# Which biaxial strain in the (100) plane gives TiPtSi2 (Pmn2_1) the wanted volume per atom

At which biaxial strain in the (100) plane does the volume per atom of TiPtSi2 (Pmn2_1) reach 14.49 Å³, within 0.02 Å³? PBE calculations in VASP 6.6.1 answer this. No setting other than -3, -2, -1 and 0 % can be run.

The search starts at 0 %, which gives 14.61 Å³. It is known that stretching a crystal usually gives it more volume. The value so far is too high, so the search continues with -2 %, which yields 14.36 Å³. A straight line through the two latest results meets the target near -1.0 %, so the next run uses -1 % and gives 14.49 Å³. This matches the target within the tolerance. The search ends here, after three runs.